The task is to find the biaxial strain in the (100) plane at which PbTiO3 (P4mm) has a maximum zone-centre phonon frequency without LO shift of 667 cm⁻¹, within 3 cm⁻¹. Each trial is an LDA calculation in VASP. It should be borne in mind that the computations are limited to 0, +1.2, +2.4 and +3.6 %.

We begin at +2.4 % and obtain 646 cm⁻¹. This is too low, and a single run cannot tell us which way to go, so a second run is made at 0 %. It gives 615 cm⁻¹. A linear estimate from the last two runs puts the target at roughly +4.0 %. The nearest setting we can use is +3.6 %, and there the result is 666 cm⁻¹. This is within the tolerance, so the search stops here.